The defect formation energy of point defects in crystals that contain nitrogen and the search for a given value

Using PET-OMat-S in UPET 0.3.1, I calculated the defect formation energy for one candidate at a time, to find which of 11 point defects in crystals that contain nitrogen reaches 1.4 eV within 0.2 eV.

For each candidate, the outward shift of the neighbours has been calculated previously and is given in the following table.

```
candidate,crystal structure,defect,mean outward shift of neighbours (Å)
TaNbCN,R3m,"N vacancy, cell of 27 atoms",0.0
AlTlNi6N2,P4/mmm,"Al vacancy, cell of 39 atoms",0.1
AlGa6InN8,Pm,"N vacancy (site 8 of 8), cell of 31 atoms",0.0
GaAl3N4,P3m1,"Ga vacancy, +3% biaxial strain in the (0001) plane, cell of 31 atoms",0.2
Ti3CN2,C2/m,"Ti vacancy (site 3 of 4), cell of 35 atoms",0.1
Ga3AlN4,P-43m,"Al-on-Ga antisite, cell of 32 atoms",-0.1
ZrHf2CN2,Imm2,"N vacancy (site 2 of 2), cell of 29 atoms",0.1
Al3InN4,P3m1,"In vacancy (site 2 of 2), cell of 47 atoms",0.1
AlSnHN2,P-6m2,"Al-on-Sn antisite, cell of 30 atoms",-0.1
W2MoN3,P3m1,"N vacancy (site 5 of 6), cell of 47 atoms",-0.2
Al3Ga3In2N8,Pm,"In vacancy (site 1 of 2), cell of 31 atoms",0.2
```

For point defects in crystals that contain nitrogen, earlier results indicate that the defect formation energy is mostly higher where the outward shift of the neighbours is larger. The choice of candidates followed this. For the Ga vacancy in GaAl3N4, the first candidate, the result was 7.0 eV. This value is too high. A smaller outward shift of the neighbours was called for, so I chose the Al-on-Ga antisite in Ga3AlN4, at -0.1 Å, which gave -1.9 eV. This value is too low. A larger outward shift of the neighbours was called for, so I chose the Al vacancy in AlTlNi6N2, at 0.1 Å, which gave 1.8 eV. As the value was too high, I moved to the N vacancy in TaNbCN, whose outward shift of the neighbours of 0.0 Å is smaller. It gave 1.4 eV. This crystal is therefore the one sought, found after four runs.